Using GPAW with rSCAN, we search for the biaxial strain in its plane at which the electron affinity of VSe2 (single layer) comes to 5.547 eV within 0.020 eV. Runs are only possible at the following settings: -1, 0, +1 and +2 %.

The first run, at 0 %, gives 5.310 eV. The result lies below the target. To learn which way to go, we add a run at -1 %, which gives 5.250 eV. We went the wrong way, so the next run goes to +2 % instead. It gives 5.552 eV. The result falls within the tolerance, which completes the search in three runs.